Search over strain along [100] under uniaxial stress for a given minimum optical phonon frequency of SnSiO4 (C222_1)

For SnSiO4 (C222_1), we look for the strain along [100] under uniaxial stress at which the minimum optical phonon frequency equals 50.4 cm⁻¹ within a tolerance of 0.5 cm⁻¹. The answer is found by running PBE calculations in VASP at several settings. Calculations in this data set can be run only at 0, +0.8, +1.6 and +2.4 %, and no intermediate settings are available.

At 0 %, the starting point, the calculation yields 55.1 cm⁻¹.

The search began at one end of the settings, where the result turned out too high. Only one direction was left open after that, and the following run, at +1.6 %, gave 46.8 cm⁻¹.

Drawing a straight line through the two most recent results puts the target at about +0.91 %. The closest setting that can be used is +0.8 %, which gives 50.6 cm⁻¹.

This meets the target of 50.4 cm⁻¹ within the tolerance, and the search stopped after three runs in total.

For reference, the following table gives each of these runs in the sequence in which they were performed.

| strain (%) | min. optical phonon at Γ (cm⁻¹) |
|---|---|
| 0 | 55.1 |
| 1.6 | 46.8 |
| 0.8 | 50.6 |